Finding the thickness of a film with (11-20) faces that gives TiAl (WC type) a chosen work function

This entry seeks the thickness of a film with (11-20) faces at which TiAl (WC type) has a work function of 3.452 eV. A deviation of 0.006 eV is accepted. The runs use PBEsol in VASP. Each run must use one of the settings 4.3, 5.7, 7.1 and 8.5 Å.

Run one is at 8.5 Å. It gives 3.442 eV. The opening run used the extreme setting at one end. Its value lay below the target. The remaining candidates all lie on one side of it. Of these, 7.1 Å comes next. It yields 3.456 eV. This value counts as a match for the target of 3.452 eV. The search ends here.